# Biaxial strain in the (001) plane required for a target mean nearest-neighbour distance in LuInAu2 (Heusler)

To find at which biaxial strain in the (001) plane the mean nearest-neighbour distance of LuInAu2 (Heusler) comes to 2.9883 Å, within 0.0008 Å, we ran calculations with PBE in SIESTA 5.4.2. The available settings are limited to -3, -1.5, 0, +1.5 and +3 %, and no runs are possible between or beyond them.

A first run at 0 % gives 2.9953 Å. With the result too high, the choice of the next setting follows from the fact that stretching a crystal usually moves its atoms apart. Running -1.5 % gives 2.9905 Å. The value approached the target without reaching it, so the next run moves on to -3 %. It gives 2.9867 Å. The search ends without a setting inside the tolerance. Settings -3 % and -1.5 % are neighbours, and their results bracket 2.9883 Å without either falling within range. Of the two, -3 % comes closest with 2.9867 Å. Interpolating linearly between them puts the target at about -2.4 %.